The aim is to locate the biaxial strain in the (0001) plane for which the density of NiCl2 (R-3m) comes to 3.58 g/cm³ within 0.01 g/cm³, using r2SCAN+rVV10 in VASP 6.6.1. The calculations can only be done at -2, -1, 0, +1 and +2 %, not at values in between.

A first calculation at 0 % comes out at 3.68 g/cm³. Because stretching a crystal usually lowers its density, a result that is too high points toward +2 %. Running that setting gives 3.58 g/cm³. This is close enough to the target of 3.58 g/cm³, and the search ends after two runs.